### Finding the biaxial strain in the (0001) plane that gives Al2In (CdI2 type) a chosen mean nearest-neighbour distance

The aim is to find the biaxial strain in the (0001) plane at which the mean nearest-neighbour distance of Al2In (CdI2 type) reaches 2.8585 Å, within 0.0007 Å. Calculations with PET-MAD-S 1.6 in UPET answer this. The available runs cover the settings -3, -2, -1 and 0 %. No other setting can be run.

The initial setting is 0 %. It gives 2.8644 Å. The value obtained so far was too high. It is known that stretching a crystal usually moves its atoms apart. The next run therefore used -2 %, on the side this points to. It gave 2.8543 Å.

A linear estimate from the last two results points to about -1.2 %. The run at -1 %, the closest available setting, gives 2.8586 Å. With this result, the target of 2.8585 Å is met within the tolerance. The search is complete.